For WMoTe4 (P-6m2), the pressure is sought that brings the volume per atom to 23.92 Å³, within 0.09 Å³, using rev-vdW-DF2 calculations in VASP. Calculations are available only at 0, 1, 2, 3 and 4 GPa.

The search starts at 4 GPa, which gives 23.51 Å³. It is known that pressure lowers the volume per atom. The value so far is too low, so the search continues with 3 GPa, which yields 23.87 Å³. That result meets the target of 23.92 Å³ within the tolerance. The search stops after two runs.